This section reports on a search among 12 crystals of space group P-3m1 that contain bromine for one with a volume per atom of 32.56 Å³, with a tolerance of 1.00 Å³. Each candidate is calculated in turn with r2SCAN in VASP 6.6.1. The search can draw on the mean atomic mass, which is known for each candidate and listed below.

| candidate | mean atomic mass (u) |
|---|---|
| Cs2V2I3Br3 | 98.8 |
| Li6Br3N | 29.5 |
| KNaBr2 | 55.5 |
| CsRbBr2 | 94.5 |
| Cs2MgCdBr6 | 88.2 |
| KTlBr2 | 100.8 |
| CsKBr2 | 83.0 |
| KAgBr2 | 76.7 |
| Cs2ScCoBr6 | 84.9 |
| Sc3C2Br | 39.8 |
| KInBr2 | 78.4 |
| Cs3P2Br9 | 84.3 |

Among crystals of space group P-3m1 that contain bromine, earlier results indicate that a higher mean atomic mass mostly goes with a larger volume per atom. The selection of candidates is guided accordingly.

1. The search started from KNaBr2, for which the calculated volume per atom is 30.90 Å³.
2. Because the result is too low, a candidate with a higher mean atomic mass followed, namely KAgBr2 with 76.7 u. The calculated value is 29.33 Å³.
3. Against expectation, the value for KAgBr2 lies further from the target, so the mean atomic mass cannot account for everything. The search is continued nonetheless. Since the value falls short of the target, the next candidate was chosen with a higher mean atomic mass. This is Cs2ScCoBr6, at 84.9 u, and the result was 31.99 Å³.

This identifies the crystal sought, and no further candidates need to be examined.